The aim is to set the biaxial strain in the (100) plane so that HfTi3CN3 (Amm2) reaches a mean nearest-neighbour distance of 2.1553 Å, to within 0.0010 Å. Calculations with PET-OMat-S in UPET are used for this. Runs are only possible at 0, +0.75, +1.5 and +2.25 %.

A first calculation at 0 % gives 2.1470 Å. So far the value is too low. Since stretching a crystal usually moves its atoms apart, the search moves to +0.75 %. The result is 2.1557 Å. This is within the tolerance, so the search ends. To hit 2.1553 Å exactly, one would need about +0.716 %, by interpolation between the runs.